At which strain along [010] under uniaxial stress does the uniaxial stress of ScHfGa2Mo2 (Amm2) reach 4.663 GPa, within 0.500 GPa? Calculations with PET-OMAD-S in UPET 0.3.1 answer the question. Calculations are available only at -3, -1.5, +1.5 and +3 %.

The search begins at -1.5 %, which gives -2.693 GPa.
So far the value is too low. It is known that more stretching needs more tensile stress, and this points to +3 % as the next setting. The calculation there gives 4.534 GPa.
The result is within the tolerance, and with that the search is complete after two runs.